Calculations with PBEsol in SIESTA are used to find the biaxial strain in the (001) plane at which Ca (fcc) has a product of resistivity and mean free path of 13.538 ×10⁻¹⁶ Ω m². A deviation of up to 0.100 ×10⁻¹⁶ Ω m² is accepted. The available settings are -4.5, -3, -1.5 and 0 %, and no others can be run.

A first run at 0 % gives 11.162 ×10⁻¹⁶ Ω m². The first run used a setting at one end of the range, and its result was too low. Only settings on one side of it remain. The next run uses −3 % and gives 12.325 ×10⁻¹⁶ Ω m². The value moved toward the target without reaching it. The next run is further along, at −4.5 %, and gives 13.578 ×10⁻¹⁶ Ω m². This is within the tolerance, and the search ends after three runs.